## Finding a crystal with a target longitudinal speed of sound among crystals of space group P3m1

The task is to find a longitudinal speed of sound of 4.9 km/s, within 0.1 km/s, among 9 crystals of space group P3m1. Candidates are calculated one at a time using PET-MAD-S 1.6 in UPET.

The mean atomic masses of the candidates, known in advance, are:

| candidate | mean atomic mass (u) |
|---|---|
| ScAlBiN3 | 53.8 |
| ZrHf3Nb2N6 | 74.7 |
| Al3In3Sb4P2 | 81.2 |
| SiSn | 73.4 |
| Ga2InAs3 | 79.8 |
| KNa3Au8 | 140.3 |
| Ge5PbC6 | 53.5 |
| Ge2Pb5C3 | 121.7 |
| Mg2Hg4Se3S3 | 98.7 |

In earlier results for crystals of space group P3m1, the mean atomic mass and the longitudinal speed of sound mostly moved in opposite directions, with a higher mean atomic mass matching a lower longitudinal speed of sound. This informs which candidate comes next. The first candidate is Ge5PbC6, and its longitudinal speed of sound comes out as 6.9 km/s. This is too high, so the next candidate has a higher mean atomic mass: Al3In3Sb4P2, with 81.2 u. It gives 4.3 km/s. A straight line through the last two results puts the target at a mean atomic mass of about 74.8 u. Of the remaining candidates, ZrHf3Nb2N6 comes nearest (74.7 u), and it gives 5.9 km/s. The straight line through the last two results reaches the target at a mean atomic mass of about 78.8 u. Next is Ga2InAs3, whose mean atomic mass of 79.8 u is nearest, and the result is 4.4 km/s. The search ends without a match. From the results so far and the rule that guided the search, the wanted crystal should have a mean atomic mass between 74.7 u and 79.8 u, but none of the untried candidates lies in that range. The closest result was that of Ga2InAs3, at 4.4 km/s.